Among 12 crystals of space group P-6m2, we look for one whose density comes to 8.94 g/cm³, with a tolerance of 0.20 g/cm³. We compute the density candidate by candidate, using PBE in VASP 6.6.1.

Before the search, we collect the known mean atomic mass of every candidate in a table.

| candidate | mean atomic mass (u) |
|---|---|
| PdIr | 149.32 |
| Ta3NbC4 | 85.47 |
| Ni3AgBi | 98.59 |
| YMn6GeSn5 | 83.44 |
| VIn2CS | 64.93 |
| Mg2TeS | 52.07 |
| Zr2NCl | 57.98 |
| Y6MgAg | 83.20 |
| MgNi4Si | 47.86 |
| Fe3Mo3Sn2 | 86.60 |
| MgCo6Si3Ge3 | 52.31 |
| Ti4ZnSnC2 | 49.95 |

To choose the next candidate, I rely on earlier results for crystals of space group P-6m2: those with a higher mean atomic mass mostly have a higher density.

We start with MgNi4Si, whose density comes out at 6.78 g/cm³.

With the result below the target, we turn to a higher mean atomic mass. The candidate VIn2CS has a mean atomic mass of 64.93 u and gives 5.52 g/cm³.

Against the rule of thumb, VIn2CS takes us further from the target. The mean atomic mass alone does not decide the outcome, and we go on. Since the last value is too low, the next candidate is Ni3AgBi, with a higher mean atomic mass of 98.59 u. We obtain 9.96 g/cm³.

We fit a straight line to the last two results and obtain a mean atomic mass of about 90.86 u for the target. The closest remaining candidate, Fe3Mo3Sn2 with 86.60 u, gives 9.01 g/cm³.

The result falls within the tolerance, so this is the crystal the search is after.